Here the volume per atom of GaRu (CsCl type) should come out at 13.378 Å³, within 0.020 Å³. The unknown is the pressure. We search for it with PET-MAD-S 1.6 runs in UPET. Bear in mind that the runs are limited to 0, 1.5, 3, 4.5 and 6 GPa.

A first calculation at 0 GPa gives 13.476 Å³. The current value is too high. It is known that pressure lowers the volume per atom. This points towards 3 GPa, which gives 13.268 Å³. A straight line through the last two runs reaches the target at about 1.4 GPa. The nearest setting available is 1.5 GPa. It gives 13.370 Å³. That is close enough to 13.378 Å³. The search stops after three runs.